The question here is which biaxial strain in the (0001) plane gives AlN (wurtzite) a band gap of 5.31 eV, within 0.04 eV. We calculate the band gap with r2SCAN+rVV10, using VASP 6.6.1. Only the settings -2, -1, 0, +1 and +2 % are open to us for calculations.

The first run, at 0 %, gives 4.92 eV. Because the result is too low and one run gives no direction, we add a run at -1 %, which yields 5.14 eV. From a linear estimate based on the last two runs, we expect the target near -1.8 %. We run at -2 %, the closest available setting, and obtain 5.29 eV. This lies within the tolerance of the target, so the search ends after three runs.